Calculations in the unnamed code with r2SCAN are used here. They should find the biaxial strain in the (10-10) plane at which Be (hcp) reaches a strain normal to the plane of 0.294 %, within 0.030 %. For this search, the available settings are -1.5, -0.75, +0.75 and +1.5 %. Values in between cannot be calculated.

The search begins at −0.75 %, with a result of 0.132 %. We know that a crystal that is stretched in a plane usually gets thinner across it. The current value is too low. This points to −1.5 % as the next setting. The result is 0.310 %. That is close enough to 0.294 %. The search stops after two runs. Interpolating between the runs, the value would be exactly 0.294 % near −1.433 %.